## Finding the pressure that gives H4C9N2O (C2/m) the wanted minimum direct gap

For H4C9N2O (C2/m), I'm looking for the pressure that gives a minimum direct gap of 3.31 eV ± 0.03 eV, using DSH in the unnamed code. All structures come from an earlier relaxation with r2SCAN+D3(BJ). Calculations were possible at 0, 1, 2 and 4 GPa, and at no other settings.

At 1 GPa the result is 3.49 eV. That's too high, and one run doesn't show which way to go, so the next is at 4 GPa. It gives 3.06 eV.

A linear estimate gives about 2.3 GPa. The closest available setting is 2 GPa, with 3.33 eV. Good enough. The search ends here, after three runs in total.